Which of 8 crystals of three elements has a minimum direct gap of 1.840 eV, within 0.050 eV? To find out, I calculated the minimum direct gap of the candidates one at a time with MS1 in VASP 6.6.1. All structures had first been relaxed with r2SCAN, and the calculations were made on those.

The mean atomic mass is already known for every candidate and is listed below:

```
candidate          mean atomic mass (u)
MgMoN2 (P6_3/mmc)                    37
Pb3Se2S (C2/m)                      135
V2ZnO6 (C2/m)                        29
Al7Sb6As (R3m)                       71
GaTlSe2 (I4/mcm)                    108
Cu2SiSe3 (Cc)                        65
RuPSe (P2_1/c)                       70
HgGeS (P3m1)                        102
```

To choose the next candidate, I relied on earlier results for crystals of three elements: those with a higher mean atomic mass mostly show a smaller minimum direct gap.

The first calculation, for GaTlSe2, gave 0.673 eV.

This value is too low. A lower mean atomic mass was called for, so I chose MgMoN2, at 37 u, which gave 1.846 eV.

This crystal is therefore the one sought, found after two runs.